Finding the biaxial strain in the (0001) plane at which TiFe2BiO6 (R3) reaches the wanted mean nearest-neighbour distance

To see where the mean nearest-neighbour distance of TiFe2BiO6 (R3) comes to 1.9999 Å within 0.0010 Å, I varied the biaxial strain in the (0001) plane and calculated each case with PBEsol in VASP. Of all the settings, only -2, -1, 0, +1 and +2 % are open to me for runs.

The first calculation was at 0 %. It came out at 1.9843 Å. The value so far was too low. Since stretching a crystal usually moves its atoms apart, I knew which side to go to, and the next run at +2 % gave 1.9999 Å. This is close enough to 1.9999 Å, and the search ended with that run.